Target: a volume per atom of 22.351 Å³ ± 0.100 Å³ for Si3Ge (R3m). Setting varied: share of Ge replaced by Sn. Method: PBEsol in the unnamed plane-wave code. Runs are available only at 0, 33.3, 66.7 and 100 %.

A first calculation at 100 % yields 23.317 Å³.

A run at one limit of the range gave a value that is too high. The search can only move inward from there. Next comes 66.7 %, with a result of 22.366 Å³. The result matches the target of 22.351 Å³ within the tolerance, so the search stops after two runs.